Among 11 films with (100) faces, which one has an ionisation energy of 5.20 eV, within 0.10 eV? PBEsol calculations in VASP are run for one candidate at a time.

The table below gives the mean nearest-neighbour distance of every candidate. These values come from earlier calculations.

```
candidate        crystal structure    film  mean nearest-neighbour distance (Å)
AgAuS(100)                    Cmcm   4.5 Å                               2.3251
SnO2(100)                   rutile   4.8 Å                               2.0171
Al2Ga3Sb4P(100)               Imm2   4.2 Å                               2.5276
SiO2(100)                   rutile   8.4 Å                               1.7367
In5BiSb4(100)                 Imm2   9.3 Å                               2.8239
TiGeO4(100)                 Pmn2_1   4.4 Å                               1.7679
AlGaInSb3(100)                Imm2   8.9 Å                               2.6843
TaVO4(100)                   I-4m2   3.9 Å                               1.8932
ErTaO4(100)                  I-4m2   8.0 Å                               1.9650
GaIn4As5(100)                  I-4  19.0 Å                               2.5752
CaLi2SiO4(100)               I-42m  12.6 Å                               1.7969
```

For films with (100) faces, earlier results indicate that the ionisation energy is mostly lower where the mean nearest-neighbour distance is larger. The search uses this to decide which candidate to try. First candidate: Al2Ga3Sb4P(100), with 4.84 eV. Too low, so the search moves to a smaller mean nearest-neighbour distance. AgAuS(100) has 2.3251 Å and gives 5.20 eV. This is the one that was looked for, with the target of 5.20 eV met.